The aim is the pressure giving W2MoSi6 (C222) a lattice parameter b of 7.8860 Å, within 0.0080 Å, found by PBEsol calculations in VASP. Values exist only at 0, 4, 8, 12 and 16 GPa, with no intermediate settings.

Run one, at 0 GPa, gives 7.9333 Å.

The value so far is too high. Since pressure usually shortens the lattice parameters, the next run uses 4 GPa, which gives 7.8878 Å. This meets the target within the tolerance and concludes the search.